Which of 10 crystals that contain arsenic has an elastic constant C13 of 55.8 GPa, within 2.0 GPa? We calculate the elastic constant C13 one candidate at a time with PET-OMat-S in UPET. Earlier calculations give the mean nearest-neighbour distance of each candidate, listed below.

| candidate | structure | mean nearest-neighbour distance (Å) |
|---|---|---|
| Li2TiCoAs2 | P-4m2 | 2.56 |
| GaIn2As2P5 | R3m | 2.43 |
| Al2GaAs3 | P3m1 | 2.48 |
| Al2B2AsN3 | P3m1 | 1.73 |
| KHfAsCl2 | P-6m2 | 2.68 |
| Al3AsP2 | P-4m2 | 2.41 |
| AlGeAsSe | P4/mmm | 2.71 |
| Ga2CdSiAs4 | I-42m | 2.45 |
| Al4In2BiAs4P | P3m1 | 2.52 |
| Ba2VAsO6 | P4/mmm | 2.15 |

For crystals that contain arsenic, earlier results mostly pair a larger mean nearest-neighbour distance with a lower elastic constant C13. Candidates are picked with this in mind.

First up is AlGeAsSe: 27.6 GPa. Since the result falls short, the next pick has a smaller mean nearest-neighbour distance: Al3AsP2 at 2.41 Å, yielding 56.5 GPa. Here the search ends, since this is the crystal that was looked for.